### Which pressure gives the target lattice parameter c for RuMoN2 (R-3m)

The question was at which pressure the lattice parameter c of RuMoN2 (R-3m) reached 13.11 Å, within 0.01 Å. I answered it with calculations using PET-OMat-S in UPET. The calculations could only be run at 0, 2, 4, 6 and 8 GPa.

The starting point was 0 GPa, and the run there gave 13.15 Å. With the result too high, I used the fact that pressure usually shortens the lattice parameters to pick the side of the next step. 4 GPa gave 13.07 Å. Drawing a straight line through the last two results put the target at roughly 2.0 GPa, so I ran the closest available setting, 2 GPa. It gave 13.11 Å. That matched the target of 13.11 Å within the tolerance, so I stopped.